Calculations (PET-MAD-S 1.6, UPET) are used to find at which pressure the lattice parameter a of Ba2SrTi3O9 (Cmmm) equals 5.5597 Å, to within 0.0090 Å. Runs are possible only at the following settings: 0, 5, 10 and 20 GPa.

Starting at 0 GPa, a value of 5.6134 Å is found.
The value so far is too high. Since pressure usually shortens the lattice parameters, the next setting was taken on the side this indicates: 5 GPa, which gave 5.5616 Å.
This falls within the tolerance, so no further settings were tried.